**A crystal with a chosen band gap among crystals that contain zinc**

Which of 11 crystals that contain zinc has a band gap of 0.835 eV, within 0.100 eV? We calculate the band gap for one candidate at a time, using r2SCANh in VASP. Before these calculations, the structures had been relaxed with a different method, PBE.

We already know the mean atomic mass for all candidates. The table shows these values.

\begin{tabular}{lr}
\hline
candidate & mean atomic mass (u) \\
\hline
Zn3Hg3Te2Se3S (P31m) & 110 \\
ZnSnAs2 (I-42d) & 83 \\
ZnCdSeS (Pmm2) & 72 \\
ZnSnO3 (R32) & 46 \\
MgZnAl4O8 (F-43m) & 23 \\
ZnHgSeS (P3m1) & 94 \\
Ti2ZnGeO6 (R3) & 33 \\
ZnCdTe2 (P-4m2) & 108 \\
ZnGeO3 (Ibam) & 37 \\
ZnSnSb2 (I-42d) & 107 \\
Zn3CdSeS3 (Amm2) & 60 \\
\hline
\end{tabular}

I used a trend from earlier results for crystals that contain zinc. In these, a higher mean atomic mass mostly comes with a smaller band gap.

1. We start with ZnCdSeS. The result is 1.957 eV.
2. Since the result is too high, we look for a higher mean atomic mass. ZnHgSeS has 94 u. Its result is 0.751 eV.

It meets the target within the tolerance. The search needed two runs to find this crystal.